Target: a band gap of 5.78 eV ± 0.20 eV, sought among 12 crystals of two elements. Each candidate is a separate r2SCAN+D3(BJ) calculation in the unnamed code.

Each candidate's mean atomic mass, known in advance, is as follows.

| candidate | mean atomic mass (u) |
|---|---|
| MoS2 (P6_3/mmc) | 53 |
| InSe (rock salt) | 97 |
| MgS (zinc blende) | 28 |
| NaI (zinc blende) | 75 |
| PbS (zinc blende) | 120 |
| Hf2Si (I4/mcm) | 128 |
| CdS (zinc blende) | 72 |
| BH3 (P2_1/c) | 3 |
| PbTe (CsCl type) | 167 |
| CaO (rock salt) | 28 |
| RbSi2 (P4/mmm) | 47 |
| Ni3Ge (Cu3Au type) | 62 |

The choice was guided by earlier results for crystals of two elements: where the mean atomic mass is higher, the band gap is mostly smaller. Starting with NaI, the calculated band gap is 4.42 eV. As the result falls short of the target, the next candidate has a lower mean atomic mass. RbSi2 (47 u) yields 0.00 eV. The rule of thumb fails for RbSi2: its result is further from the target than before. Mean atomic mass therefore cannot be the only factor, and the search continues. To bring the value up, a candidate with a lower mean atomic mass is needed. MgS, whose mean atomic mass is 28 u, gives 4.22 eV. The value is below the target, so BH3 is chosen for its lower mean atomic mass of 3 u. Its result is 5.84 eV. That matches 5.78 eV closely enough, so the search stops after four runs.